This section identifies which of 8 crystals of space group C2/c reaches a minimum direct gap of 7.25 eV to within 0.20 eV. Each candidate is calculated in turn with HSEsol in VASP. The geometries entering these calculations had been relaxed with PBEsol. The mean atomic mass of each candidate is already known and is listed below.

```
candidate  mean atomic mass (u)
Bi2Te3                    160.2
SbO2                       51.3
NaScSi2O6                  22.0
NaAlSi2O6                  20.2
SrC2S2N2                   29.1
NaInSi2O6                  29.0
NiP2                       40.2
ScTaO4                     48.3
```

For crystals of space group C2/c, earlier results indicate that the minimum direct gap is mostly smaller where the mean atomic mass is higher. This trend guides the search.

As the first candidate, ScTaO4 has a minimum direct gap of 5.37 eV.

Since the result falls short of the target, the next candidate has a lower mean atomic mass. This is NaAlSi2O6 (20.2 u), which gives 7.11 eV.

This crystal is therefore the one sought, found after two runs.